Target: a minimum direct gap of 1.95 eV, within 0.10 eV. The candidates are 10 crystals that contain nitrogen. Their minimum direct gap is calculated one by one with PBEsol0 in the unnamed plane-wave code. Before these calculations, the structures had been relaxed with r2SCAN. For all candidates, the mean atomic mass is known in advance. The values follow.

```
candidate         mean atomic mass (u)
AlGaBN3 (P3m1)                   24.92
GaInBN3 (P3m1)                   39.56
ScGaBN3 (P3m1)                   27.92
TaN (I4_1md)                     97.48
ScAlGa4N6 (Cm)                   36.24
YGaBN3 (P3m1)                    35.24
Sc2GaN3 (P-3m1)                  33.61
YScIn2N4 (R-3m)                  52.44
YSc2In2N5 (Imm2)                 47.85
GaInN2 (Pmn2_1)                  53.14
```

The candidates are crystals that contain nitrogen. For such crystals that contain nitrogen, earlier results link a higher mean atomic mass with a smaller minimum direct gap in most cases. The choice relies on this link.

1. The opening candidate is AlGaBN3, with a result of 5.44 eV.
2. The result is above the target. So a crystal with a higher mean atomic mass comes next: GaInN2, at 53.14 u. It yields 2.03 eV.

This is the crystal sought. The search is complete.